Calculations with WC in SIESTA 5.4.2 are used to determine the pressure at which the lattice parameter a of Si3N4 (I-43d) comes to 6.4815 Å, within a tolerance of 0.0060 Å. For this question we are restricted to runs at 0, 4, 8, 12 and 16 GPa.

A first calculation at 16 GPa returns 6.3521 Å. The result up to this point is too low. It is known that pressure usually shortens the lattice parameters, so the setting has to be shifted accordingly, and with 8 GPa the calculation gives 6.4114 Å. From the last two points, a straight line hits the target at about -1.5 GPa. Running at 0 GPa, as close as the settings allow, yields 6.4773 Å. That is within the tolerance around the target of 6.4815 Å, which brings the search to an end.